The study seeks the biaxial strain in the plane normal to [001] at which Ir (fcc) has a pressure of 17 GPa, within 1 GPa. We run PBEsol in the unnamed code to find it. Runs are available at -3, -2.5, -2, -0.5, +0.5, +1, +2 and +2.5 % and at no other setting.

The search begins at -0.5 %, which gives 2 GPa. The value so far is too low. Since stretching a crystal lowers the pressure in it, the search moves to -3 %, which gives 16 GPa. With this the search reaches 17 GPa within the tolerance and stops.